The task is to find a crystal with a minimum direct gap of 6.4 eV among 10 crystals of space group Pbcn. A result within 0.2 eV counts. We run r2SCAN in VASP, one candidate at a time. A note on structures. These were relaxed with PBEsol before the calculations here.

To guide the choice, we use the mean atomic mass. It is known for all candidates, as listed below.

```
candidate  mean atomic mass (u)
ZrO2                       41.1
Os2Si3                     92.9
MgNb2O6                    34.0
TiO2                       26.6
In2O3                      55.5
HfO2                       70.2
GeO2                       34.9
Al2O3                      20.4
SiO2                       20.0
Ir2Se3                    124.3
```

Among crystals of space group Pbcn, a higher mean atomic mass mostly goes with a smaller minimum direct gap. This guides our choice.

Our first calculation is for Ir2Se3. It gives 0.3 eV. With the result below the target, the search moved to MgNb2O6, whose mean atomic mass is lower at 34.0 u, and obtained 4.1 eV. Since the value is too low, a crystal with a lower mean atomic mass is chosen next. This is SiO2, with 20.0 u, and it gives 6.6 eV. This crystal meets the target, 6.4 eV, and we stop after three runs.